Calculations with PET-OMAD-S in UPET 0.3.1 are used to establish the biaxial strain in the (0001) plane that gives CdHgS2 (P3m1) a mean nearest-neighbour distance of 2.5241 Å, to within 0.0010 Å. No settings other than -0.75, 0, +0.75 and +1.5 % are available for runs.

The first run, at 0 %, gives 2.5304 Å. A value that is too high has been obtained up to this point. Given that stretching a crystal usually moves its atoms apart, the next run is made at -0.75 %. The result is 2.5238 Å. The target of 2.5241 Å is thus reached within the tolerance, and the search ends here.